**Candidates among point defects in crystals that contain oxygen for a set defect formation energy**

The target is a defect formation energy of 4.3 eV with a tolerance of 0.5 eV, among 11 point defects in crystals that contain oxygen. Calculations use MACE-MPA-0+D3(BJ) in MACE 0.3.16, one candidate at a time.

The outward shift of the neighbours of every candidate is known from earlier calculations and listed below.

| candidate | crystal structure | defect | mean outward shift of neighbours (Å) |
|---|---|---|---|
| SbPO4 | P2_1/m | Sb vacancy, cell of 23 atoms | 0.433 |
| HfO2 | P4_2/nmc | O vacancy, cell of 47 atoms | 0.246 |
| Y2SiGeO7 | Cm | Y vacancy, cell of 32 atoms | 0.381 |
| NaLiTaNbO6 | R3 | O vacancy (3-fold site), cell of 39 atoms | 0.143 |
| SiGeO4 | Cmmm | Si vacancy, cell of 23 atoms | 0.103 |
| Sc2GaInO6 | R3 | Ga-on-Sc antisite (site 1 of 2), cell of 40 atoms | -0.068 |
| ZrHfPb2O6 | R3m | O vacancy (3-fold site), cell of 29 atoms | 0.096 |
| AlInCu2O4 | P-3m1 | O vacancy (next to 3 Al and 1 Cu), cell of 31 atoms | -0.041 |
| SnSiO4 | P2 | O vacancy (site 4 of 6), cell of 35 atoms | -0.307 |
| MgI2O6 | P3 | O vacancy (next to 1 I and 1 Mg), cell of 26 atoms | 0.063 |
| Si2GeSnO8 | Cmmm | Ge-on-Si antisite, cell of 24 atoms | 0.078 |

Earlier calculations on point defects in crystals that contain oxygen show outward shifts of the neighbours and defect formation energies rising mostly together: a larger outward shift of the neighbours tends to come with a higher defect formation energy. The search relies on this.

We begin with the Y vacancy in Y2SiGeO7. Its defect formation energy comes out as 14.5 eV.

The result lies above the target. A crystal with a smaller outward shift of the neighbours comes next, the Ga-on-Sc antisite in Sc2GaInO6 (-0.068 Å), and gives 4.4 eV.

This crystal is the match, and the search concludes.